This section searches 13 point defects in crystals that contain rubidium for one with a change in volume per atom of 1.43 %. A deviation of 0.30 % is allowed. Each candidate is calculated separately with SevenNet-l3i5 in SevenNet 0.13.0. Earlier calculations provide the distance to the site's neighbours of all candidates. These values are listed below.

```json
[
  {"candidate": "RbKAl2Ge2O8", "crystal structure": "P3", "defect": "12.5% H", "mean distance to neighbours (Å)": 1.8861},
  {"candidate": "RbScO2", "crystal structure": "P6_3/mmc", "defect": "Pb-doped, −4.5% biaxial strain in the (0001) plane, cell of 32 atoms", "mean distance to neighbours (Å)": 2.3061},
  {"candidate": "Rb2Sc2Bi2S", "crystal structure": "I4/mmm", "defect": "Sn-doped, cell of 35 atoms", "mean distance to neighbours (Å)": 3.0688},
  {"candidate": "Rb", "crystal structure": "bcc", "defect": "Cs-doped, cell of 32 atoms", "mean distance to neighbours (Å)": 5.0378},
  {"candidate": "RbF", "crystal structure": "rock salt", "defect": "K-doped, cell of 32 atoms", "mean distance to neighbours (Å)": 2.7932},
  {"candidate": "RbLuF4", "crystal structure": "R-3m", "defect": "Ba-doped, cell of 24 atoms", "mean distance to neighbours (Å)": 2.6672},
  {"candidate": "CsRbCl2", "crystal structure": "P4/mmm", "defect": "Sr-doped, +2% biaxial strain in the (001) plane, cell of 32 atoms", "mean distance to neighbours (Å)": 3.2293},
  {"candidate": "RbSn2P3O12", "crystal structure": "R-3", "defect": "Pb-doped, cell of 36 atoms", "mean distance to neighbours (Å)": 2.1781},
  {"candidate": "RbFe2As2", "crystal structure": "I4/mmm", "defect": "K-doped, cell of 25 atoms", "mean distance to neighbours (Å)": 3.7921},
  {"candidate": "RbZn4As3", "crystal structure": "P4/mmm", "defect": "Sr-doped, cell of 32 atoms", "mean distance to neighbours (Å)": 3.9006},
  {"candidate": "RbLuSe2", "crystal structure": "R-3m", "defect": "Ba-doped, cell of 28 atoms", "mean distance to neighbours (Å)": 3.3377},
  {"candidate": "RbLi2H3", "crystal structure": "P-3m1", "defect": "12.5% Mg", "mean distance to neighbours (Å)": 2.1687},
  {"candidate": "RbNiCl3", "crystal structure": "P6_3/mmc", "defect": "Sb-doped, cell of 30 atoms", "mean distance to neighbours (Å)": 2.6393}
]
```

We use a trend to guide the search. For point defects in crystals that contain rubidium, earlier results link a larger distance to the site's neighbours to a smaller change in volume per atom in most cases.

The search begins with K-doped RbF. Its change in volume per atom is -1.02 %. The result falls short of the target. The next crystal needs a smaller distance to the site's neighbours. RbKAl2Ge2O8 with 12.5% H fits this with 1.8861 Å. Its result is 5.61 %. A straight line through the last two results puts the target at a distance to the site's neighbours of about 2.4580 Å. Of the remaining candidates, Pb-doped RbScO2 comes nearest, with 2.3061 Å. It gives 0.94 %. A linear estimate from the last two results gives a distance to the site's neighbours of about 2.2620 Å. The closest remaining candidate is Pb-doped RbSn2P3O12, at 2.1781 Å. Its result is 1.44 %. The target of 1.43 % is met within the tolerance. The search over crystals took four runs.